## A crystal with a chosen ionisation energy among films with (11-20) faces

The question is which of 13 films with (11-20) faces has an ionisation energy of 6.6 eV, to within 0.1 eV. We answer it with r2SCAN calculations in VASP 6.6.1, one candidate at a time.

The following table gives the band gap of each candidate as obtained in earlier calculations.

\begin{tabular}{lrrr}
\hline
candidate & crystal structure & film & band gap (eV) \\
\hline
SiGe3(11-20) & R3m & 7.9 Å, H-capped & 1.432 \\
InAlN2(11-20) & R3m & 8.3 Å & 1.125 \\
In2SbAs(11-20) & R3m & 8.9 Å & 1.004 \\
CdHgTeS(11-20) & P3m1 & 4.4 Å & 2.139 \\
ZnCdO2(11-20) & P3m1 & 6.8 Å & 1.210 \\
MgHg2S3(11-20) & P3m1 & 6.2 Å & 1.768 \\
ScAlO3(11-20) & R3c & 5.1 Å & 4.110 \\
MgMoN2(11-20) & P6\_3/mmc & 7.2 Å & 0.224 \\
Cd3SeS2(11-20) & P-3m1 & 7.7 Å & 0.588 \\
Al4PN3(11-20) & P3m1 & 6.5 Å & 1.901 \\
GaIn2Sb2As(11-20) & P3m1 & 6.6 Å & 0.475 \\
Al3Ga2As5(11-20) & R3m & 4.0 Å & 2.131 \\
GaInSb2(11-20) & R3m & 8.9 Å & 0.871 \\
\hline
\end{tabular}

We rely on earlier results for films with (11-20) faces, in which a larger band gap mostly accompanies a higher ionisation energy, to select among the candidates.

The search begins with GaIn2Sb2As(11-20), which yields 4.9 eV. The value falls short of the target, and we choose CdHgTeS(11-20), whose band gap is larger at 2.139 eV. It gives 5.8 eV. This is too low, so we turn to a crystal with a larger band gap: ScAlO3(11-20), with 4.110 eV, gives 6.7 eV. This crystal therefore matches the target of 6.6 eV, and the search stops after three runs.